At which biaxial strain in the (001) plane does the volume per atom of TaNb3P4 (C2) come to 15.2 Å³, within 0.1 Å³? Calculations with PBEsol in the unnamed code are used to answer this. Calculations are available only at the following settings: -3, -1.5, 0, +1.5 and +3 %.

The search starts at +1.5 %, with a result of 15.9 Å³. It is known that stretching a crystal usually gives it more volume. As the value was too high, the search moved to -1.5 %, and the result was 15.2 Å³. This meets the target within the tolerance. In total, two runs were needed.